Finding the biaxial strain in the (0001) plane that gives BiSe (P-3m1) a chosen density

For BiSe (P-3m1), the question is which biaxial strain in the (0001) plane brings the density to 8.14 g/cm³ within 0.01 g/cm³. Calculations with PBE+D3(BJ) in GPAW were used to find out. The calculations were limited to the settings 0, +0.5, +1 and +1.5 %. Any answer therefore refers to one of these values rather than to a point in between.

Starting at 0 % gives a value of 8.24 g/cm³. It is known that stretching a crystal usually lowers its density. As the result up to this point was too high, this pointed towards +1 %, which gave 8.17 g/cm³. A straight line through the last two runs reaches the target at about +1.43 %. The nearest available setting is +1.5 %, which gives 8.14 g/cm³. As this falls within the tolerance, no further runs were needed.